Among 14 crystals of three elements, we look for one whose Debye temperature comes to 391.26 K, with a tolerance of 20.00 K. We compute the Debye temperature candidate by candidate, using PBEsol in the unnamed plane-wave code. Each candidate's volume per atom is known from earlier calculations. The values are as follows.

| candidate | structure | volume per atom (Å³) |
|---|---|---|
| CaIn2O4 | spinel | 14.211 |
| TiNbGe2 | Amm2 | 16.188 |
| ZrHfS4 | P2_1/m | 19.480 |
| YScO3 | Pnma | 12.053 |
| Ta3MoSi2 | Fmm2 | 15.431 |
| TiAl4Mo | Amm2 | 15.156 |
| MgZn4O5 | C2/m | 9.633 |
| Co2AgMo | P4/mmm | 12.758 |
| WPbSe4 | I4_1/a | 27.880 |
| SrGa3Pt | I4mm | 20.111 |
| Ga4SbAs3 | P-43m | 24.096 |
| LaAuPb | P6_3mc | 26.309 |
| In7Sb6As | R3m | 33.691 |
| AlCuAg | half-Heusler | 16.522 |

To choose the next candidate, I rely on earlier results for crystals of three elements: those with a larger volume per atom mostly have a lower Debye temperature.

We start with ZrHfS4, whose Debye temperature comes out at 332.82 K.

The value falls short of the target. We therefore try AlCuAg, which has a smaller volume per atom of 16.522 Å³, and obtain 156.04 K.

Against the rule of thumb, AlCuAg takes us further from the target. The volume per atom alone does not decide the outcome, and we go on. Because the result is too low, we move to a smaller volume per atom and choose MgZn4O5 (9.633 Å³). Its result is 545.13 K.

A straight line through the last two results places the target at a volume per atom of about 12.357 Å³. Of the remaining candidates, YScO3 comes closest (12.053 Å³), and it gives 600.80 K.

The result for YScO3 moves away from the target, against the rule of thumb, so the volume per atom is not all that counts. We continue the search. With the result above the target, we turn to a larger volume per atom. The candidate Ta3MoSi2 has a volume per atom of 15.431 Å³ and gives 402.21 K.

At 402.21 K, Ta3MoSi2 matches the target of 391.26 K within the tolerance. In all, we make five runs.